This search goes through 9 crystals that contain hafnium to find one with an elastic constant C11 of 422 GPa, within 10 GPa. The elastic constant C11 is calculated with PET-MAD-S 1.6+D3(BJ) in UPET, one candidate at a time. Earlier calculations give the mean nearest-neighbour distance of each candidate, listed in the table below.

| candidate | mean nearest-neighbour distance (Å) |
|---|---|
| HfO2 (Pa-3) | 2.1014 |
| CaHfS3 (R32) | 2.5824 |
| HfSnSe3S (P3m1) | 2.6442 |
| HfSiC2 (P6_3mc) | 1.9390 |
| HfSn3SeS7 (P3m1) | 2.5732 |
| HfSn4Se2S8 (P3m1) | 2.5863 |
| Hf4SeS7 (P3m1) | 2.5510 |
| Hf2Se3S (P3m1) | 2.6229 |
| HfNF (half-Heusler) | 2.2189 |

Earlier results for crystals that contain hafnium show that those with a larger mean nearest-neighbour distance mostly have a lower elastic constant C11. We can use this to guide the choice. To start, we calculate Hf4SeS7 and obtain 136 GPa. This is too low, so a crystal with a smaller mean nearest-neighbour distance is taken next: HfO2, with 2.1014 Å. It gives 420 GPa. Here we have found the crystal we wanted, after two runs.